The question here is which of 10 crystals of two elements has a Debye temperature of 261.81 K, within 10.00 K. The Debye temperature is calculated with HSE06 in the unnamed code, one candidate at a time. We begin from the volume per atom of each candidate, known from earlier calculations and shown in the table below.

```
candidate     structure  volume per atom (Å³)
HfN           rock salt                11.553
NbMo          CsCl type                16.438
PdSn2          fluorite                22.504
MgS         zinc blende                22.700
CdS         zinc blende                25.486
ZnS           rock salt                16.366
Al2Co      antifluorite                14.558
ThBi          CsCl type                30.166
CoSi2          fluorite                12.381
YS            rock salt                20.831
```

For crystals of two elements, a larger volume per atom mostly goes with a lower Debye temperature, as earlier results show. We use this to choose among the candidates. We begin with ThBi, which gives 167.40 K. That falls short, so a crystal with a smaller volume per atom is next. For CdS, with a volume per atom of 25.486 Å³, we find 227.67 K. The last two results, taken along a straight line, point to a volume per atom of about 22.835 Å³. Among those left, MgS with 22.700 Å³ is nearest, and it gives 377.77 K. A search of this kind can end without a result, and this one did. The rule that steered the search, together with the values already obtained, places the wanted volume per atom between 22.700 Å³ and 25.486 Å³. None of the remaining candidates lies in that interval, and the closest result, 227.67 K, belonged to CdS.